This search looks for the pressure that gives LiC (Immm) a band gap of 3.644 eV, within 0.020 eV. All runs use r2SCAN in VASP 6.6.1. Runs can only be done at the following settings: 0, 2, 4 and 8 GPa.

We start at 0 GPa and get 3.718 eV. The first run already used the setting at one end of the range, and the result came out too high. That leaves only the settings on one side, so the next run uses 2 GPa, which gives 3.642 eV.

This falls inside the tolerance, so the search is finished. An interpolation between the runs puts exactly 3.644 eV at roughly 1.95 GPa.